One at a time, candidates from 15 films that contain arsenic are calculated with PBE in GPAW until one shows an electron affinity of 3.436 eV, within 0.040 eV. Previous calculations provide the band gap for all candidates.

| candidate | crystal structure | film | band gap (eV) |
|---|---|---|---|
| GaIn2As2P(100) | Imm2 | 4.2 Å | 1.69 |
| NaMgAs(001) | P4/nmm | 21.6 Å | 0.98 |
| AlAs(11-20) | wurtzite | 12.1 Å | 1.57 |
| AlGa2As3(100) | Imm2 | 8.1 Å | 1.12 |
| Li3Be5Ag2As5(100) | – | 9 Å, Ag at the surface | 0.46 |
| Al2InAs2P(100) | Imm2 | 6.1 Å | 0.45 |
| AlGa4As5(100) | I-4 | 13.6 Å | 0.87 |
| AlBSbAs(11-20) | R3m | 5.8 Å | 0.00 |
| AlGa2Sb2As(010) | Imm2 | 4.3 Å | 1.08 |
| In2SbAs(11-20) | R3m | 6.8 Å | 0.39 |
| GaCuAsBr(11-20) | R3m | 6.1 Å | 1.02 |
| Al3Ga2Sb2As3(010) | Cm | 4.2 Å | 1.58 |
| Al3GaAs3P(010) | Cm | 4.0 Å | 1.97 |
| In4SbAsP2(010) | Cm | 10.9 Å | 0.73 |
| B2AsN(010) | Cm | 4.2 Å | 0.45 |

Previous results for films that contain arsenic show band gap and electron affinity mostly moving in opposite directions, those with a larger band gap having a smaller electron affinity. This guides the selection. For B2AsN(010), the first candidate, the calculated electron affinity is 4.047 eV. To bring the value down, a crystal with a larger band gap is needed. GaCuAsBr(11-20), with 1.02 eV, gives 4.271 eV. Against the rule of thumb, GaCuAsBr(11-20) moved the value away from the target. The band gap alone does not decide the result, and the search continues. Since the value is too high, GaIn2As2P(100) is chosen next for its larger band gap of 1.69 eV. It yields 3.435 eV. This crystal is therefore the one sought, and the search ends.